Finding the pressure that gives Ga2TeSe (P-6m2) a chosen maximum zone-centre phonon frequency without LO shift

For Ga2TeSe (P-6m2), the task is to find the pressure at which the maximum zone-centre phonon frequency without LO shift equals 287.19 cm⁻¹ to within 1.00 cm⁻¹. The runs below are PET-OMat-S+D3(BJ) calculations done in UPET. The runs can only be made at the following settings: 0, 1, 2, 3 and 4 GPa.

A first calculation at 1 GPa yields 293.11 cm⁻¹. The result lies too high. One point alone does not show the trend, so we add a run at 2 GPa, which yields 299.59 cm⁻¹. If we draw a straight line through the last two results, it meets the target at roughly 0.1 GPa. We use the closest setting, 0 GPa, and obtain 286.82 cm⁻¹. With this result close enough to 287.19 cm⁻¹, the search ends after three runs.